### Candidates among crystals that contain aluminium for a wanted mean nearest-neighbour distance

The target was a mean nearest-neighbour distance of 2.279 Å, within 0.030 Å. The candidates were 13 crystals that contain aluminium. I calculated one at a time, with PET-OMat-S in UPET.

Here are the candidates with their known mean atomic masses:

| candidate | structure | mean atomic mass (u) |
|---|---|---|
| GaAlAs2 | P4/mmm | 62 |
| Al6As3P2N | P3m1 | 39 |
| Al3Ga2InAs6 | Cm | 65 |
| Sc2Al2InN5 | C2/c | 33 |
| Al2Cd | CdI2 type | 55 |
| Al3GaB2AsP5 | Cm | 34 |
| Al4NiIr2Ru | Pmmm | 82 |
| AlWN2 | P-3m1 | 60 |
| Al2GaInN4 | Ama2 | 37 |
| Al4NiCuRhRu | Pmm2 | 54 |
| TiAlMoC | P-3m1 | 46 |
| AlBN2 | P3m1 | 16 |
| Sc2AlInN4 | Imma | 36 |

Earlier results help here. For crystals that contain aluminium, those with a higher mean atomic mass mostly show a larger mean nearest-neighbour distance. So the mean atomic mass guides the search.

I started with AlBN2, which gave 1.649 Å. The value was too low, so the next candidate needed a higher mean atomic mass. TiAlMoC has 46 u. Its result was 2.279 Å. This one fits, so I stopped here.